A search through films that contain selenium for a given ionisation energy

This search aims to find which of 11 films that contain selenium reaches an ionisation energy of 5.93 eV, to within 0.07 eV. The calculations use PBEsol in Quantum ESPRESSO, one crystal after another.

Each candidate's band gap has been calculated before, and those values are collected below.

| candidate | crystal structure | film | band gap (eV) |
|---|---|---|---|
| MgSe(11-20) | wurtzite | 4.2 Å | 3.1 |
| Zn5SeS4(11-20) | R3m | 3.8 Å | 2.9 |
| Hg2TeSe(010) | Pmc2_1 | 7.7 Å | 0.4 |
| OsSe2(001) | Pa-3 | 8.9 Å | 0.2 |
| Y2SeC(11-20) | – | 7 Å, Se at the surface | 0.7 |
| Pb5SeS4(010) | Immm | 5.9 Å | 1.4 |
| Sc2GeTe2Se2(100) | Imm2 | 11.2 Å | 0.4 |
| ZnCd3Se3S(010) | Cm | 4.2 Å | 2.3 |
| Zn4CdSe5(11-20) | R3m | 4.0 Å | 2.3 |
| In2Se3(110) | Imm2 | 11.6 Å | 1.2 |
| Sn2PbSe2S(10-10) | P-3m1 | 14.5 Å | 0.2 |

The choice is guided by a trend seen in earlier results for films that contain selenium: those with a larger band gap mostly have a higher ionisation energy as well.

The calculation begins with Pb5SeS4(010) and returns 4.35 eV.

The value lies below the target. A larger band gap is needed, and MgSe(11-20), with 3.1 eV, gives 6.43 eV.

A linear estimate places the target at a band gap of around 2.7 eV, so the next candidate is Zn5SeS4(11-20), whose band gap is 2.9 eV. It gives 6.06 eV.

Since the value is above the target, the search moves to a crystal with a smaller band gap, namely ZnCd3Se3S(010) (2.3 eV), which gives 5.97 eV.

The result sits close enough to the target to settle the matter, and the search ends with this crystal after four runs.